Using r2SCAN in VASP, we look through 11 crystals of three elements one by one for a mean nearest-neighbour distance of 1.9322 Å, within 0.0300 Å. Below, each candidate is listed with its known mean atomic mass.

```
candidate          mean atomic mass (u)
NbWSi4 (I4_1/amd)                 64.85
AlAsS4 (I-4)                      38.36
LiAsSe2 (C2/m)                    59.95
Mg3GaAs (Pm-3m)                   43.51
VMoN2 (P3m1)                      43.73
Cs4Si3Se3 (Fmm2)                  85.28
CoPtW2 (Pmm2)                    155.42
ZnPbTe2 (P-4m2)                  131.94
Al6PN5 (Cm)                       21.91
B2SbAs (P-4m2)                    54.58
CsPb4As3 (P4/mmm)                148.31
```

The choice is guided by earlier results for crystals of three elements, in which candidates with a higher mean atomic mass mostly have a larger mean nearest-neighbour distance.

A first calculation, for VMoN2, yields a mean nearest-neighbour distance of 2.1002 Å. This is above the target, so we move to a crystal with a lower mean atomic mass, namely AlAsS4 (38.36 u), which gives 2.1947 Å. Contrary to the rule of thumb, AlAsS4 takes us further from the target. The mean atomic mass evidently does not decide everything, and we carry on. Since the value is too high, a crystal with a lower mean atomic mass comes next. That is Al6PN5, at 21.91 u, and it yields 1.9262 Å. This is the crystal in question, found after three runs.